This memo reports a search among 8 crystals that contain titanium for one with a longitudinal speed of sound of 8.7 km/s, to within 0.1 km/s. Candidates are calculated one after another with optB88-vdW using SIESTA 5.4.2. Already available for all candidates is the mean atomic mass, shown below.

```
candidate	mean atomic mass (u)
TiMnCo2 (Heusler)	55
TiCo2Sn (Heusler)	71
TiN (rock salt)	31
TiZn3 (Cu3Au type)	61
TiPt3 (Cu3Au type)	158
TiZnNi2 (Pmmm)	58
TiTaN2 (Imm2)	64
ZrTiN2 (P4/mmm)	42
```

For crystals that contain titanium, earlier results link a higher mean atomic mass to a lower longitudinal speed of sound in most cases. The choice of candidates follows that trend. Run 1: TiTaN2, with 7.4 km/s. With the result too low, the search moves to ZrTiN2, whose mean atomic mass is 42 u, a lower value. It yields 8.7 km/s. That matches the target of 8.7 km/s, and the search ends after two runs.